### The in-plane stress of AuTe2I (Pmma) as a function of biaxial strain in the (001) plane

At what biaxial strain in the (001) plane is the in-plane stress of AuTe2I (Pmma) equal to 0.757 GPa, within 0.200 GPa? We settle this with r2SCAN calculations in VASP. Keep in mind that the runs are limited to -2.4, -1.2, +1.2 and +2.4 %.

Our first calculation is at -1.2 %, and it gives -0.764 GPa.
The current value is too low. From physics, more stretching needs more tensile stress, so the search moves on to +1.2 %. The result is 0.745 GPa.
That meets the target, so we stop after two runs.